Runs with PET-OMAD-S in UPET 0.3.1 are used to pin down the share of Sb replaced by P at which the mean nearest-neighbour distance of YSb (rock salt) equals 3.051 Å, to within 0.010 Å. Worth bearing in mind that runs are limited to 0, 25, 50, 75 and 100 %.

First run at 25 %: 3.000 Å. Too low so far. A second run at 75 % is needed to see which way to move. Result: 2.876 Å. The last two runs, joined by a straight line, point to roughly 4 %. Running at 0 %, the nearest available, gives 3.057 Å. This meets the target of 3.051 Å to within the tolerance, and the search ends.